Which of 9 crystals that contain caesium has an effective electron mass of 0.453 mₑ, within 0.020 mₑ? The effective electron mass is calculated with PBE+D3(BJ) in VASP 6.6.1, one candidate at a time. Before these calculations, the structures had been relaxed with another method, PBEsol.

The table below lists the minimum direct gap of every candidate, taken from earlier calculations.

\begin{tabular}{lrr}
\hline
candidate & structure & minimum direct gap (eV) \\
\hline
CsRbPb2I6 & P4/mmm & 1.226 \\
CsCSN & Pnma & 4.252 \\
CsRbCl2 & P4/mmm & 4.914 \\
Cs2S3 & Cmc2\_1 & 1.469 \\
CsRbPb2Br6 & P4/mmm & 1.515 \\
Cs2Pb2Br3Cl3 & P-4m2 & 1.735 \\
Cs2AgBiIBr5 & I4mm & 2.172 \\
CsRbPb2Cl6 & P4/mmm & 1.948 \\
CsRbPb2F6 & P4/mmm & 2.788 \\
\hline
\end{tabular}

For crystals that contain caesium, the minimum direct gap and the effective electron mass mostly rise together in earlier results, with a larger minimum direct gap going with a larger effective electron mass. The choice below follows this.

We start with Cs2AgBiIBr5. Its effective electron mass comes out as 0.269 mₑ. Too low. A larger minimum direct gap is needed, so CsCSN (4.252 eV) is next, giving 0.896 mₑ. Taking a straight line through the last two points, the target falls at a minimum direct gap of about 2.782 eV. Nearest among the rest is CsRbPb2F6 at 2.788 eV, giving 0.459 mₑ. The search among the candidates therefore ends with this crystal, whose result lies within the tolerance.